Problem: which of 11 crystals that contain rubidium has a volume per atom of 52.46 Å³, within 1.00 Å³? The volume per atom is calculated with PBE in CP2K, one candidate at a time. For all candidates, the mean atomic mass is given below:

| candidate | mean atomic mass (u) |
|---|---|
| RbKCa2F6 (Fm-3m) | 31.9 |
| RbI (CsCl type) | 106.2 |
| Rb2SnF6 (P-3m1) | 44.8 |
| CsRbHfCl6 (F-43m) | 67.7 |
| Rb2LaLuS4 (C2/m) | 76.6 |
| CsRbPtBr3Cl3 (R3m) | 84.4 |
| CsRbSnCl6 (F-43m) | 61.1 |
| RbK2SbCl6 (Fm-3m) | 49.8 |
| Rb2Zr2O5 (P4/mmm) | 48.2 |
| RbI (rock salt) | 106.2 |
| RbZn2AsS (I-4m2) | 64.6 |

Among crystals that contain rubidium, a higher mean atomic mass has mostly gone with a larger volume per atom in earlier results, so the search uses this as a guide. First comes CsRbHfCl6. Its volume per atom is 33.12 Å³. To bring the value up, RbI (rock salt) is taken next, since its mean atomic mass is higher (106.2 u). The result is 52.56 Å³. Here the crystal meets the target of 52.46 Å³, and no further candidates need checking.